Which of 11 crystals of space group R-3m has a density of 9.320 g/cm³, within 0.200 g/cm³? We calculate the density for one candidate at a time with PET-OMat-S in UPET 0.3.1.

The mean atomic mass is already known for each candidate.

<table>
<tr><th>candidate</th><th>mean atomic mass (u)</th></tr>
<tr><td>Ge8Te4SeS3</td><td>79</td></tr>
<tr><td>CaLiMg3B3N6</td><td>17</td></tr>
<tr><td>In3BN4</td><td>51</td></tr>
<tr><td>Nb2Mo3</td><td>95</td></tr>
<tr><td>LiY3Cd2Pd2</td><td>89</td></tr>
<tr><td>ZrVH4</td><td>24</td></tr>
<tr><td>InCuO2</td><td>53</td></tr>
<tr><td>K4CdAs2</td><td>60</td></tr>
<tr><td>Ti2SiN</td><td>34</td></tr>
<tr><td>Fe4Ni2Cu</td><td>58</td></tr>
<tr><td>NaGaO2</td><td>31</td></tr>
</table>

For crystals of space group R-3m, earlier results show that a higher mean atomic mass mostly goes with a higher density. This guides the choice.

1. K4CdAs2 is tried first. Its density is 2.510 g/cm³.
2. That is too low. So we take a crystal with a higher mean atomic mass: Nb2Mo3, at 95 u. It gives 9.420 g/cm³.

That matches the target of 9.320 g/cm³. The search ends here.